Adjusting biaxial strain in the (0001) plane to set the minimum direct gap of MgCdSiGeO6 (R3)

The question was at which biaxial strain in the (0001) plane the minimum direct gap of MgCdSiGeO6 (R3) reached 3.411 eV, within 0.040 eV. It was answered with PBEsol calculations in CP2K 2026.2. Before these calculations, all structures had been relaxed with r2SCAN. Runs were available for -3, -1.5, 0, +1.5 and +3 %, and only for these.

At 0 %, the starting point, the result was 3.248 eV. Since the result was too low and a single run gave no direction, a second run followed at −1.5 %. The result was 3.429 eV.

With this the target of 3.411 eV was met within the tolerance, and the search stopped. Interpolated between the runs, exactly 3.411 eV would have been reached at about −1.35 %.